Tuning the mean nearest-neighbour distance of YSc2In2N5 (Imm2) through the biaxial strain in the (001) plane

The question is at what biaxial strain in the (001) plane the mean nearest-neighbour distance of YSc2In2N5 (Imm2) equals 2.2811 Å, give or take 0.0010 Å. Each run is a PBEsol calculation in the unnamed code. Keep in mind that runs are restricted to -0.8, 0, +0.8 and +1.6 %.

A first run at 0 % comes out at 2.2674 Å. So far the result is too low. We know that stretching a crystal usually moves its atoms apart. That points to +0.8 %, which gives 2.2740 Å. A linear estimate from the last two points puts the target near +1.66 %. We run the closest available setting, +1.6 %, and get 2.2807 Å. That is within the tolerance, so the search stops here.